The question is which share of Sc replaced by Al gives YSc5N6 (P2/m) a band gap of 2.44 eV, within 0.10 eV. It was answered by calculations with HSE06 in VASP 6.6.1. The crystal structures were relaxed beforehand with PBEsol, a different method from the one used for the values here. Calculations are available only at the following settings: 0, 20, 60, 80 and 100 %.

The search begins at 100 %, which gives 3.14 eV. The first run sat at one end of the available settings and its value came out too high. That leaves only the settings on one side, so the next run uses 60 %, which gives 1.86 eV. From the last two runs, a linear estimate places the target at about 78 %. At 80 %, the closest available setting, the result is 2.47 eV. That meets the target within the tolerance, which ends the search after three runs.